We screen 8 crystals that contain copper for an effective electron mass of 0.707 mₑ, with a tolerance of 0.020 mₑ. Each calculation uses mBJ in VASP and treats a single candidate. Structural relaxation preceded these calculations and used PBE. For each candidate, the band gap is known from previous calculations. These values are shown below.

| candidate | structure | band gap (eV) |
|---|---|---|
| AlInCu2O4 | C2/m | 1.1 |
| MgCuF3 | P2/m | 2.2 |
| K2CuSb | Cmcm | 1.8 |
| NaCuH2S2 | Pccm | 2.7 |
| ScInCu2O4 | P2/m | 1.4 |
| AlGaCu2O4 | C2/m | 1.6 |
| SrCuF3 | P2/m | 3.0 |
| ScGaCu2O4 | P-3m1 | 1.2 |

Previous results on crystals that contain copper indicate that the effective electron mass is mostly larger where the band gap is larger. The search relies on this trend. We start with AlInCu2O4, which gives 0.592 mₑ. This falls short of the target. The next candidate has a larger band gap. We choose ScInCu2O4, with 1.4 eV, which yields 0.702 mₑ. This lies within the tolerance, so this crystal is the one looked for.